# Target band gap for LiBC (P6_3/mmc): search over thickness of a film with (11-20) faces

At which thickness of a film with (11-20) faces does the band gap of LiBC (P6_3/mmc) come to 0.30 eV, within 0.04 eV? Calculations with PBEsol in GPAW 26.7.0 are used to answer this. Calculations are available only at the following settings: 4.1, 5.5, 6.9 and 8.2 Å.

The first run, at 8.2 Å, gives 1.20 eV. The first run used the extreme setting at one end of the available range, and its value was already too high. Only settings on one side of it could therefore bring the value down, and the next run used 6.9 Å, which gave 1.13 eV. The last step went in the right direction but not far enough. The next run, further on at 4.1 Å, gives 0.30 eV. This meets the target within the tolerance. In total, three runs were needed.